### Screening crystals that contain lutetium for a given band gap

We look for a band gap of 2.60 eV, within 0.20 eV, among 10 crystals that contain lutetium. Each candidate is calculated in turn with PBEsol in the unnamed code.

The mean nearest-neighbour distance of each candidate is known from earlier calculations:

| candidate | mean nearest-neighbour distance (Å) |
|---|---|
| Lu2CuO4 (I4/mmm) | 2.063 |
| LuS (rock salt) | 2.653 |
| Lu3NbO7 (Cmcm) | 2.057 |
| LuPO4 (I4_1/amd) | 1.665 |
| Lu4Se3S (Pm-3m) | 2.747 |
| Lu2ScAlO6 (C2/m) | 1.972 |
| LuScB2O6 (R-3) | 1.540 |
| Lu2SeS (P4/mmm) | 2.717 |
| LuIn3C3 (P6_3/mmc) | 2.289 |
| LuSe (rock salt) | 2.775 |

Among crystals that contain lutetium, a larger mean nearest-neighbour distance has mostly gone with a smaller band gap in earlier results. The search uses this to pick candidates.

The first candidate is Lu2ScAlO6, with a band gap of 3.85 eV. That is above the target, so the next candidate has a larger mean nearest-neighbour distance: Lu2CuO4, at 2.063 Å. It gives 0.00 eV. Through the last two results a straight line suggests a mean nearest-neighbour distance near 2.002 Å. Lu3NbO7, at 2.057 Å, is the nearest of the remaining candidates and gives 2.70 eV. The result is within the tolerance. This is the crystal we were searching for.